Which of 10 crystals of two elements has a density of 3.5 g/cm³, within 0.1 g/cm³? To find out, I calculated the density with PET-MAD-S 1.6+D3(BJ) in UPET 0.3.1 for one candidate after another.

The table below gives the known mean atomic mass of every candidate.

```
candidate,mean atomic mass (u)
SiSe2 (Ibam),62
Sn3N4 (P31c),59
ScN (rock salt),29
GeO2 (P3_121),35
Sb2O3 (Fdd2),58
CuBr (P4/nmm),72
Si3N4 (I-43d),20
PtS2 (CdI2 type),86
Li3P (P6_3/mmc),13
MoSe2 (P6_3/mmc),85
```

Among crystals of two elements, the earlier calculations mostly pair a higher mean atomic mass with a higher density. I applied this rule only to crystals of two elements when choosing the next candidate.

The search began with ScN, which gave a density of 4.4 g/cm³. The result was above the target, so the next run was Li3P, with its lower mean atomic mass of 13 u. It gave 1.5 g/cm³. Following a straight line through the last two results leads to a mean atomic mass of about 24 u. I ran Si3N4, the nearest remaining candidate at 20 u, and obtained 3.5 g/cm³. That matches the target of 3.5 g/cm³ within the tolerance, which makes this crystal the one sought. The search took three runs.